The question is which biaxial strain in the (001) plane brings the mean nearest-neighbour distance of TiGeO4 (F-43m) to 1.750 Å, within 0.001 Å. Runs with r2SCAN in VASP are used to find it. Runs could be carried out at -4.5, -3, -1.5 and 0 % and at no other setting.

A first calculation is made at 0 %. It yields 1.757 Å. It is known that stretching a crystal usually moves its atoms apart. With the current value too high, this fixes the side on which the next setting lies. The run at -3 % gave 1.750 Å. With this result, the target of 1.750 Å is met within the tolerance. The search is complete.